We look for the biaxial strain in the (001) plane at which Ga2InSbAs2 (Imm2) has an in-plane stress of -2.06 GPa, within 0.20 GPa, and run r2SCAN calculations in the unnamed plane-wave code to find it. The data set contains runs at -2, -1, +1 and +2 % only.

The first run, at +1 %, gives 0.91 GPa. So far the result is too high. Because more stretching needs more tensile stress, the next run uses -1 % and obtains -0.98 GPa. A straight line through the two latest runs hits the target at roughly -2.1 %. At -2 %, the nearest available setting, the result is -2.04 GPa. The search stops at -2 %, where the value of -2.04 GPa meets the target of -2.06 GPa.